**Target mean nearest-neighbour distance for AlInO3 (R3m): search over biaxial strain in the (10-10) plane**

The aim is to find the biaxial strain in the (10-10) plane at which AlInO3 (R3m) has a mean nearest-neighbour distance of 1.9249 Å, to within 0.0010 Å. Calculations use MACE-MPA-0 in MACE. Only the settings -2.25, -1.5, -0.75 and 0 % can be computed, and the search is restricted to them.

Starting from 0 %, the calculation returns 1.9536 Å. So far the result is too high. It is known that stretching a crystal usually moves its atoms apart. This points to -0.75 % as the next setting, which yields 1.9440 Å. A linear estimate from the last two runs puts the target near -2.24 %. We run at -2.25 %, the closest available setting, and obtain 1.9255 Å. This is within the tolerance, so the search stops here.